The question is which of 9 crystals of four elements has an effective hole mass of 2.0 mₑ, within 0.1 mₑ. I calculated the effective hole mass with r2SCAN in the unnamed plane-wave code, one candidate at a time.

Here is the band gap for each candidate, taken from earlier calculations:

| candidate | structure | band gap (eV) |
|---|---|---|
| LiIn2CuS4 | I-4 | 1.149 |
| MgGePN | P3m1 | 1.673 |
| AlGaInAs3 | C222_1 | 1.056 |
| YSc2Ga2N5 | R3m | 1.219 |
| Sc4Al3InN8 | P2/m | 1.249 |
| AlGa2In3N6 | P3m1 | 0.544 |
| Zn3Cd2Te3Se2 | R3m | 0.655 |
| Cs2PtI2Cl2 | Cmmm | 1.724 |
| Lu3YNi4Sb4 | P-43m | 0.327 |

Among crystals of four elements, the earlier data show band gap and effective hole mass mostly rising together: a larger band gap usually means a larger effective hole mass. The choice of candidates follows that.

I started with Lu3YNi4Sb4, which gives 0.2 mₑ. Too low means going to a larger band gap. For Cs2PtI2Cl2 (band gap 1.724 eV) the result is 2.0 mₑ. It's within the tolerance, so this is the one. Total: two runs.